Goal: find the pressure at which the mean nearest-neighbour distance of Cr2HF (P-4m2) equals 1.78 Å to within 0.01 Å. Method: PBE calculations in VASP. For this question, the set of allowed settings is fixed: 0, 1.5, 3 and 6 GPa.

The first setting tried is 1.5 GPa, which gives 1.83 Å. At this point the result is too high. It is known that pressure usually brings the atoms closer together. Applying this, the next setting is 3 GPa, and the run gives 1.80 Å. The result moved toward the target but did not reach it. So we go further, to 6 GPa, and get 1.78 Å. This lies within the tolerance around the target, and the search is complete after three runs.